Searching crystals that contain gallium for a given effective electron mass

Which of 8 crystals that contain gallium has an effective electron mass of 0.212 mₑ, within 0.020 mₑ? The effective electron mass is calculated for one candidate at a time, with r2SCAN in VASP. Structural relaxation was done beforehand, with PBE.

The band gap of each candidate is known from earlier calculations and is listed below.

```
candidate	structure	band gap (eV)
AlGaSe3	R32	0.345
YGaN2	R-3m	2.060
Al2Ga5As5P2	R3m	1.094
Al6GaAs7	R3m	1.635
Y2AlGaO6	R-3	5.489
LuAlGa2O6	R3	3.959
AlGaCu2O4	P2/m	1.599
Al3GaO6	R3	5.310
```

For crystals that contain gallium, earlier results suggest that the band gap and the effective electron mass tend to rise together. Candidates with a larger band gap are therefore expected to have a larger effective electron mass.

First in line is Al2Ga5As5P2, with a calculated value of 0.089 mₑ.

To bring the value up, the search moves to a larger band gap. With 1.635 eV, Al6GaAs7 is chosen, and it gives 0.125 mₑ.

The result lies below the target. The next candidate therefore has a larger band gap: YGaN2, at 2.060 eV, which gives 0.438 mₑ.

No match was found. The expected band gap lies between 1.635 eV and 2.060 eV, based on the results collected and on the rule that steered the search. None of the candidates not yet tried falls inside this interval. The one that came closest was Al6GaAs7, with 0.125 mₑ.